Screening crystals that contain lithium for a given Young's modulus

This section looks for a Young's modulus of 36.84 GPa, within 4.00 GPa, among 10 crystals that contain lithium. We compute the Young's modulus of each candidate separately, with SevenNet-0 in SevenNet 0.13.0.

For each candidate, the mean nearest-neighbour distance is known from earlier work. The table collects these results.

| candidate | mean nearest-neighbour distance (Å) |
|---|---|
| LiMn6In3Sb3 (P-6m2) | 2.7120 |
| Li2CoGeO4 (P2/m) | 1.9999 |
| Li2MgSnSe3S (Pc) | 2.4888 |
| LiGaS2 (R3m) | 2.2741 |
| LiSbF4 (R-3m) | 2.1732 |
| Li16Sb2N8O (R-3) | 2.0315 |
| LiSc2NbO6 (Pm) | 1.9804 |
| Li2ZnSnS4 (I-4) | 2.3926 |
| NaLiMgGeO4 (C2/m) | 2.0112 |
| LiCuAgSe2 (C2/m) | 2.5713 |

Earlier results for crystals that contain lithium show that those with a larger mean nearest-neighbour distance mostly have a lower Young's modulus. This guides the choice of candidate. We start with Li2ZnSnS4. The calculated Young's modulus is 43.78 GPa. Too high. The next candidate should have a larger mean nearest-neighbour distance. LiCuAgSe2, at 2.5713 Å, gives 39.61 GPa. This is the crystal that was looked for. The search took two runs.